Finding a crystal with a given density among crystals of three elements

MACE-MPA-0 calculations in MACE are run on 13 crystals of three elements, one at a time, until one shows a density of 7.8 g/cm³ within 0.1 g/cm³.

The following table gives the mean atomic mass, already known, for each candidate.

```
candidate           mean atomic mass (u)
BaEuO2 (P4/mmm)                       80
SrAl2Si2 (P-3m1)                      40
AlFe2O4 (spinel)                      29
Ge3Te2S (I4/mmm)                      84
NbVC (P3m1)                           52
ZrV2N3 (Immm)                         39
Pd4SiGe (P-6m2)                       88
BaMnF4 (Cmc2_1)                       45
ScIn3O6 (Pc)                          49
VCrO4 (Cmmm)                          28
SrZrO3 (R3m)                          45
Ta2FeO6 (P4_2/mnm)                    57
Sc3GaN4 (Pmm2)                        33
```

Among crystals of three elements, a higher mean atomic mass has mostly gone with a higher density in earlier results, and the search uses this.

1. The first calculation, for AlFe2O4, gives a density of 4.5 g/cm³.
2. The last result is below the target, so NbVC follows, whose mean atomic mass of 52 u is higher. It yields 6.9 g/cm³.
3. A straight line through the last two results puts the target at a mean atomic mass of about 61 u. Of the remaining candidates, Ta2FeO6 comes nearest (57 u) and gives 7.8 g/cm³.

This is the crystal the search was looking for. It took three runs.